### Tuning the density of GaCuSe2 (I-42d) through the biaxial strain in the (110) plane

The task is to find the biaxial strain in the (110) plane at which GaCuSe2 (I-42d) has a density of 5.295 g/cm³, within 0.008 g/cm³. Calculations with HSE06, run in the unnamed code, provide the answer. The available runs cover 0, +0.75, +1.5 and +2.25 % and nothing in between.

The search opens at 0 %, where the result is 5.454 g/cm³. It is known that stretching a crystal usually lowers its density. With the current value too high, the search moves to +1.5 % and obtains 5.348 g/cm³.

The last two results, joined by a straight line, suggest about +2.25 %. At +2.25 %, the nearest setting on offer, the value is 5.295 g/cm³. This lies close enough to the target to end the search.